We want to find the biaxial strain in the (001) plane at which Sn (diamond) has a density of 5.524 g/cm³, to within 0.020 g/cm³. The calculations are done with PBE in VASP. In this protocol, the allowed settings are fixed to -3, -1.5, 0, +1.5 and +3 %. Intermediate settings cannot be run.

At 0 %, the first calculation gives 5.348 g/cm³. Known from physics: stretching a crystal usually lowers its density. With the current value too low, the search moves to -1.5 % and obtains 5.429 g/cm³.

A straight line through the two latest points gives about -3.3 %. We run the nearest available setting, -3 %, and get 5.518 g/cm³. This lies within the tolerance around the target of 5.524 g/cm³, so the search ends after three runs.